Crystals that contain tin: locating a target density of states near the Fermi level

Which of 10 crystals that contain tin has a density of states near the Fermi level of 0.35 states/eV per atom, within 0.01 states/eV per atom? Candidates are calculated one after another with vdW-DF in SIESTA 5.4.2. The geometries used here come from an earlier relaxation with r2SCAN.

Known values of mean atomic mass for all candidates are listed below.

```
candidate      structure  mean atomic mass (u)
Si4GeSn3              P2                  67.6
SiSnC2              Pmm2                  42.7
MgCuSn      half-Heusler                  68.9
SrCaSn2Se6        P4/mmm                  83.9
SrCaSn2Se6          Imm2                  83.9
Ni3Cu3Sn2           Pmm2                  75.5
MgAgSn      half-Heusler                  83.6
Ni3Sn2Bi2           C2/m                 118.8
FeSn              P6/mmm                  87.3
SrCaSn2Se6         Fm-3m                  83.9
```

In earlier results for crystals that contain tin, crystals whose mean atomic mass is higher mostly had a higher density of states near the Fermi level. The search follows this rule within the family.

The first candidate is SiSnC2, with a density of states near the Fermi level of 0.31 states/eV per atom. The value is below the target. A candidate with a higher mean atomic mass, Si4GeSn3 at 67.6 u, gives 0.02 states/eV per atom. Contrary to the rule of thumb, Si4GeSn3 lands further from the target. Other factors besides mean atomic mass play a part. With the result too low, FeSn is chosen for its higher mean atomic mass of 87.3 u. It returns 0.77 states/eV per atom. The last two points, taken on a straight line, suggest a mean atomic mass of about 76.3 u. The best remaining match is Ni3Cu3Sn2, with 75.5 u, and its result is 0.52 states/eV per atom. From a linear estimate the target lies near a mean atomic mass of 67.5 u. Among the candidates left, MgCuSn at 68.9 u is closest. It returns 0.34 states/eV per atom. This is the crystal the search was looking for, found after five runs.